Runs with PBEsol in Quantum ESPRESSO 7.5 are used to locate the pressure at which the entropy at 298 K of VB2 (P6/mmm) equals 9.9 J/(K·mol of atoms), within 0.1 J/(K·mol of atoms). Available settings for the runs: 0, 5, 10 and 15 GPa. No other values can be run.

At 10 GPa the first run gives 9.5 J/(K·mol of atoms). Result too low, direction unknown from one point. Run at 15 GPa gives 9.3 J/(K·mol of atoms).

Straight-line estimate: 0.0 GPa. Next run at the nearest available setting, 0 GPa. Result 10.2 J/(K·mol of atoms). A straight line through the last two runs reaches the target at about 5.0 GPa. Nearest available setting 5 GPa: 9.9 J/(K·mol of atoms). That meets the target 9.9 J/(K·mol of atoms) within tolerance. Search stopped after four runs.